At which strain along [1-100] under uniaxial stress does the band gap of Na3Sb (P6_3/mmc) reach 0.348 eV, within 0.004 eV? vdW-DF-cx calculations in SIESTA answer this. Calculations are available only at the following settings: 0, +1, +2 and +3 %.

The run at 0 % comes first and gives 0.439 eV.
A value that is too high at an extreme setting leaves one direction open. The search moves to +2 %, which gives 0.382 eV.
Drawing a straight line through the last two results puts the target near +3.2 %. At +3 %, the nearest setting, the value is 0.351 eV.
The target of 0.348 eV is thus met within the tolerance, and the search stops here.

The complete sequence of runs is summarised below.

<table>
<tr><th>strain (%)</th><th>band gap (eV)</th></tr>
<tr><td>0</td><td>0.439</td></tr>
<tr><td>2</td><td>0.382</td></tr>
<tr><td>3</td><td>0.351</td></tr>
</table>